### Finding the share of Na replaced by Li at which Na6CdBr8 (Fm-3m) has the desired mean nearest-neighbour distance

For Na6CdBr8 (Fm-3m), the share of Na replaced by Li is sought at which the mean nearest-neighbour distance equals 2.839 Å to within 0.008 Å. The calculations use SevenNet-l3i5+D3(BJ) in SevenNet 0.13.0. Runs may be made at 0, 33.3, 50, 83.3 and 100 %. No other settings are possible.

The first run, at 100 %, gives 2.728 Å.

Since the first run was made at an extreme setting and returned a value that was too low, the search can continue in one direction only. The next run used 50 % and gave 2.794 Å.

The last two runs, joined by a straight line, point to about 16 %. At 0 %, the nearest setting available, the result is 2.884 Å.

A straight line through the last two runs reaches the target at about 25 %. The nearest setting available is 33.3 %, which gives 2.843 Å.

The result lies within the tolerance of the target value, so the search is complete after four runs.